Films that contain zinc: search for a prescribed work function

The aim is to identify which of 9 films that contain zinc has a work function of 3.611 eV, within 0.060 eV. The work function is calculated for one candidate at a time, using PBE in SIESTA.

For all candidates, the mean nearest-neighbour distance has already been calculated. The values are collected below.

\begin{tabular}{lrrr}
\hline
candidate & crystal structure & film & mean nearest-neighbour distance (Å) \\
\hline
Ti2ZnPt(110) & P4mm & 4.6 Å & 2.60 \\
Zr4Zn2AuPd(110) & – & 10 Å, Au at the surface & 2.87 \\
MgZn2CdO4(010) & Amm2 & 8.0 Å & 1.87 \\
ScTaZnPt(110) & – & 9 Å, Ta at the surface & 2.67 \\
Mg15Zn2Ag3(0001) & – & 12 Å, Zn at the surface & 3.01 \\
ZnCd(11-20) & – & 9 Å, Cd at the surface & 2.72 \\
Zn3Ge(100) & I4/mmm & 6.0 Å & 2.76 \\
ZnSiP2(11-20) & R3m & 5.7 Å & 2.26 \\
LuScZnPt(110) & – & 9 Å, Lu at the surface & 2.79 \\
\hline
\end{tabular}

The selection of candidates is guided by earlier results for films that contain zinc, in which a larger mean nearest-neighbour distance mostly goes with a smaller work function. For MgZn2CdO4(010), the first crystal considered, the calculation gives 4.805 eV. Being above the target, this result points to a crystal with a larger mean nearest-neighbour distance. Ti2ZnPt(110), whose mean nearest-neighbour distance is 2.60 Å, gives 3.599 eV. The value agrees with the target of 3.611 eV within the tolerance, so this crystal is the one being looked for.